## Al2GaInP4 (P-42m): setting the mean nearest-neighbour distance with the strain along [001] under uniaxial stress

We want to find the strain along [001] under uniaxial stress at which Al2GaInP4 (P-42m) has a mean nearest-neighbour distance of 2.4051 Å, give or take 0.0004 Å. To find it, we run PBE calculations in VASP. The available settings are limited to -3.6, -2.4, -1.2 and 0 %.

The first calculation is done at 0 %. It comes out at 2.4137 Å. Our current value is too high, and stretching a crystal usually moves its atoms apart. The search therefore moves to -1.2 %, which gives 2.4106 Å. A linear estimate from the last two runs points to about -3.3 %. The nearest setting we can use is -3.6 %, and it gives 2.4051 Å. This lies within the tolerance around the target of 2.4051 Å, and the search stops after three runs.